# Searching crystals that contain lithium for a target density

Which of 9 crystals that contain lithium has a density of 3.8 g/cm³, to within 0.2 g/cm³? Calculations with PET-MAD-S 1.6 in UPET, one candidate at a time, answer this.

For every candidate, the mean atomic mass is known in advance and is listed below.

```
candidate,structure,mean atomic mass (u)
Ba2Li2CS,P-6m2,55.4
LiTa2SbN4,I-4m2,68.3
LiGaO2,R-3m,27.2
Li2I3,R-3c,78.9
LiTi2O4,spinel,23.8
LiCoO2,R-3m,24.5
LiGa2Ru,Heusler,61.9
Li2In3Sn2Pb,Pmmm,100.4
LiMgPtSn,F-43m,86.3
```

For crystals that contain lithium, previous results suggest that the density is usually higher when the mean atomic mass is higher. This steers the search. A first calculation, for LiGaO2, yields a density of 5.1 g/cm³. Since the value is too high, a crystal with a lower mean atomic mass comes next. That is LiTi2O4, at 23.8 u, and it yields 3.8 g/cm³. This is the crystal in question, found after two runs.